Screening crystals of space group Imm2 by minimum optical phonon frequency

Question: which of the 9 crystals of space group Imm2 reaches a minimum optical phonon frequency of 50.8 cm⁻¹, within 2.0 cm⁻¹? It is answered by calculating one candidate at a time with PBE in SIESTA 5.4.2.

The mean nearest-neighbour distance of each candidate is known from earlier calculations:

| candidate | mean nearest-neighbour distance (Å) |
|---|---|
| Al2GaSb2As | 2.574 |
| Sr2Ca2Sb2O | 2.793 |
| CdHg2Te2S | 2.747 |
| ScNbFe2Mo2 | 2.640 |
| Sr2Ca2Bi2O | 2.819 |
| Si5Sn | 2.415 |
| NaNO2 | 1.595 |
| AlIn2N3 | 2.006 |
| Mg3TeSeS | 2.602 |

To choose the next candidate, use the trend seen earlier for crystals of space group Imm2: those with a larger mean nearest-neighbour distance mostly have a lower minimum optical phonon frequency.

The search begins with Sr2Ca2Bi2O, which gives 48.2 cm⁻¹. Below the target: a smaller mean nearest-neighbour distance is needed, and CdHg2Te2S, at 2.747 Å, gives 20.1 cm⁻¹. Against the rule of thumb, CdHg2Te2S moved the value away from the target. The mean nearest-neighbour distance alone does not decide, and the search goes on. Since the value is too low, the search moves to a smaller mean nearest-neighbour distance. The choice is Si5Sn (2.415 Å), which gives 93.8 cm⁻¹. Next comes Mg3TeSeS, whose mean nearest-neighbour distance of 2.602 Å is nearest to 2.609 Å, where a straight line through the last two results reaches the target. It gives 51.4 cm⁻¹. The search therefore ends here, after four runs, with the crystal that reaches 50.8 cm⁻¹.